Selecting from point defects in crystals that contain arsenic by defect formation energy

Runs with SevenNet-l3i5+D3(BJ) in SevenNet are used to find a crystal with a defect formation energy of 1.841 eV, within 0.080 eV. There are 10 point defects in crystals that contain arsenic to choose from, and they are calculated one at a time. The table shows the outward shift of the neighbours for each candidate. These values were obtained in earlier calculations.

```
candidate	crystal structure	defect	mean outward shift of neighbours (Å)
In3As2P	P3m1	In vacancy (next to 1 As and 3 P), cell of 23 atoms	-0.251
Ga6Sb2As3P	Pmm2	Ga vacancy (site 5 of 6), cell of 23 atoms	-0.395
GaAs	zinc blende	Ga vacancy, cell of 31 atoms	-0.305
AlInAs2	P-4m2	As-on-Al antisite, +2% biaxial strain in the (001) plane, cell of 32 atoms	0.057
Ga2AsP	R3m	Ga-on-P antisite (site 2 of 2), cell of 32 atoms	0.034
Al2AsPO8	P222	O vacancy (next to 1 Al and 1 As), cell of 23 atoms	0.629
GaInSbAs	R3m	Sb-on-As antisite, cell of 28 atoms	0.127
Al3As2P	Imm2	Al vacancy (next to 3 As and 1 P), cell of 53 atoms	-0.261
Ga6As5P	P3m1	As vacancy (site 3 of 5), cell of 35 atoms	-0.331
AlInSbAs	R3m	Al-on-Sb antisite, cell of 28 atoms	-0.061
```

For point defects in crystals that contain arsenic, earlier results link outward shift of the neighbours and defect formation energy. A higher value of one mostly comes with a lower value of the other. The choice of candidates follows this.

A first calculation for the Ga vacancy in GaAs yields a defect formation energy of 2.119 eV. Too high a value calls for a larger outward shift of the neighbours. The next candidate is the In vacancy in In3As2P, at -0.251 Å. The result is 2.486 eV. The result for the In vacancy in In3As2P departs from the expected trend. The outward shift of the neighbours does not account for everything. Further candidates follow. To bring the value down, the next candidate needed a larger outward shift of the neighbours, so I took the Ga-on-P antisite in Ga2AsP (0.034 Å), which gave 1.506 eV. A linear estimate from the last two results gives an outward shift of the neighbours of about -0.063 Å. The closest remaining candidate is the Al-on-Sb antisite in AlInSbAs, with -0.061 Å. Its result is 1.835 eV. This value is close enough to the target. No further crystal is checked.